A target mean nearest-neighbour distance for Zn2Hg2SeS3 (Pmm2): search over the strain along [100] under uniaxial stress

The mean nearest-neighbour distance of Zn2Hg2SeS3 (Pmm2) is to be brought to 2.4515 Å, within 0.0004 Å. The required strain along [100] under uniaxial stress is found by runs with PBE, done in VASP 6.6.1. The runs are limited to -1.6, -0.8, 0, +0.8 and +1.6 %.

At 0 %, a first value of 2.4480 Å is obtained. The present value is too low. The side to search is set by a known relation: stretching a crystal usually moves its atoms apart. Accordingly +1.6 % is used. It yields 2.4523 Å. Between 0 % and +1.6 %, the target is crossed. Next, +0.8 % is chosen. The result is 2.4503 Å. Between +0.8 % and +1.6 %, no further settings are available. The target of 2.4515 Å falls between their results, but neither is within the tolerance. The closer value, 2.4523 Å, is given by +1.6 %. By a straight line between the two results, the target would be reached at about +1.28 %.